I searched 13 crystals of space group Cm for a minimum direct gap of 2.79 eV, allowing 0.10 eV. The calculations were made with optB88-vdW in VASP, one candidate after another. All structures had first been relaxed with r2SCAN, and the calculations were made on those. The table below lists the mean atomic mass of each candidate, which was known beforehand:

```
candidate    mean atomic mass (u)
Y2HfTiO7                     46.9
Sc2SiGeO7                    27.5
Sc2AlGaS6                    37.9
Si13Ge                       31.3
In2SiGeO7                    40.2
Sc2AlGaO6                    28.3
Al2GaIn2Sb5                  96.2
MgZnCd2S4                    55.3
GeSnC2                       53.8
MgZnCd2Se4                   78.8
Zn2CdTe2Se                   96.2
Zn2CdTe2S                    88.4
Al3B5N8                      15.4
```

Among crystals of space group Cm, a higher mean atomic mass has mostly gone together with a smaller minimum direct gap in earlier results, and this guided the search.

1. The first candidate was MgZnCd2S4, for which the minimum direct gap came out as 1.58 eV.
2. This value is too low. A lower mean atomic mass was called for, so I chose Sc2AlGaO6, at 28.3 u, which gave 2.81 eV.

This is the crystal I was looking for, so the search ends here.